Which of 11 crystals of space group C2/m has a minimum direct gap of 2.6 eV, within 0.2 eV? The minimum direct gap is calculated for one candidate at a time with WC in FLEUR MaX-R8.1. Before these calculations, each structure had been relaxed with PBE.

Each candidate is listed below with its mean atomic mass, which is already known.

| candidate | mean atomic mass (u) |
|---|---|
| MgZnO2 | 30.4 |
| Sc4GaN5 | 32.0 |
| Na3Ag2Cl5 | 46.2 |
| Sr2TaInO6 | 56.7 |
| Mg5HgO6 | 34.8 |
| Pb5Te4Se | 162.5 |
| Sr2TaGaO6 | 52.2 |
| Na3Li2Cl5 | 26.0 |
| Ba2SnPbO6 | 69.7 |
| Al2O3 | 20.4 |
| Pb6Se5S | 139.2 |

Among crystals of space group C2/m, those with a higher mean atomic mass mostly have a smaller minimum direct gap. The search uses this as a guide.

The first run is for Pb6Se5S. Its minimum direct gap is 0.3 eV.

Below the target. The search turns to Ba2SnPbO6, whose mean atomic mass is 69.7 u, a lower value. Its result is 0.4 eV.

This is too low. A crystal with a lower mean atomic mass is next: Al2O3, with 20.4 u. It gives 4.6 eV.

Linear estimate from the last two results: mean atomic mass of about 43.9 u. Nearest remaining candidate: Na3Ag2Cl5, at 46.2 u. Result: 2.5 eV.

The crystal meets the target. No further candidates are needed.